The question is which shear strain between [001] and [110] brings the band gap of GaSb (zinc blende) to 0.723 eV, within 0.008 eV. Each run uses TASK in VASP 6.6.1. Before these calculations, each structure was relaxed with r2SCAN. Available settings for runs: 0, +1.2, +2.4 and +3.6 %, and none in between.

The search starts at +1.2 % and gets 0.672 eV. Too low so far. With a single run the direction is unknown, so +2.4 % is tried next: 0.620 eV. A linear estimate from the last two runs puts the target near 0.0 %. The closest setting, 0 %, yields 0.722 eV. That is close enough to 0.723 eV, within tolerance, so no further run is made.